Runs in VASP with PBEsol are used to find the biaxial strain in the (001) plane at which the Fermi velocity of Al2NiCu (P2/m) comes to 6.64 ×10⁵ m/s, to within 0.01 ×10⁵ m/s. The available settings are -1, -0.5, 0, +0.5 and +1 %, and no others.

First run at 0 %: the result is 6.75 ×10⁵ m/s. That is too high, and one run does not show which way to go. A second run at −0.5 % gives 6.79 ×10⁵ m/s. The last two runs, joined by a straight line, point to about +1.38 %. The run is made at +1 %, the nearest setting, and gives 6.64 ×10⁵ m/s. This lies close enough to the target of 6.64 ×10⁵ m/s, and the search stops after three runs.

Summary of every run, earliest first.

| strain (%) | mean Fermi velocity (×10⁵ m/s) |
|---|---|
| 0 | 6.75 |
| −0.5 | 6.79 |
| 1 | 6.64 |